The question here is at which biaxial strain in the (0001) plane the strain normal to the plane of Ga4TeSe2S (R3m) reaches -2.023 %, within 0.200 %. Calculations with CHGNet 0.3.0+D3(BJ) in the chgnet package are used to answer it. Calculations are available only at the following settings: -2.4, -1.2, +1.2 and +2.4 %.

At -2.4 %, the first run gives 2.433 %. The value so far is too high. Since a crystal that is stretched in a plane usually gets thinner across it, the next setting to try is -1.2 %, which gives 1.309 %.

From a linear estimate based on the last two runs, the target should be reached near +2.4 %. The closest setting we can use is +2.4 %, and it yields -1.962 %. Since this agrees with -2.023 % within the tolerance, the search is complete after three runs.